Selecting by effective hole mass among single layers

The task is to identify, from 15 single layers, a crystal whose effective hole mass equals 1.217 mₑ within 0.070 mₑ. I proceed candidate by candidate, calculating the effective hole mass with PBEsol in the unnamed plane-wave code.

I begin with the minimum direct gap of the candidates, known from earlier calculations and given in the table below.

\begin{tabular}{lr}
\hline
candidate & minimum direct gap (eV) \\
\hline
Sn2BiPCl2 & 0.38 \\
Sn2SbPCl2 & 0.79 \\
CaHBr & 4.08 \\
Bi5SbSe9 & 0.93 \\
ZrTiSnS6 & 0.90 \\
Sn2PNCl2 & 0.62 \\
Sc2Bi2Te5Se & 1.07 \\
Pb3BiSb5Te12 & 1.02 \\
RbNbCl6 & 2.16 \\
In2Bi2Te5Se & 0.60 \\
ScBiSb2S6 & 1.52 \\
In5SbSe9 & 0.93 \\
PbTiO3 & 3.17 \\
Zr4BrN4Cl3 & 1.78 \\
Sn3ICl5 & 2.21 \\
\hline
\end{tabular}

Earlier results for single layers show that those with a larger minimum direct gap mostly have a larger effective hole mass. I use this to guide the choice of the next candidate.

For ScBiSb2S6, the first candidate, I obtain 0.815 mₑ. Since the value falls short of the target, the next candidate should have a larger minimum direct gap. I chose RbNbCl6 (2.16 eV) and obtained 1.209 mₑ. I stop here, since this crystal meets the target of 1.217 mₑ.